The lattice parameter c of RbNaO (P4/nmm) should come to 6.30 Å, give or take 0.01 Å. We vary the pressure and compute the lattice parameter c with PBEsol in ABINIT 10.8.3. We can only run the calculations at 0, 1.5, 3 and 6 GPa.

First run: 0 GPa, giving 6.40 Å.

So far the result is too high. We know that pressure usually shortens the lattice parameters. This points to 1.5 GPa, which gives 6.35 Å.

From the last two runs, a straight line hits the target at roughly 3.0 GPa. At 3 GPa, the closest setting, the result is 6.31 Å.

The value is close enough. The search ends after three runs.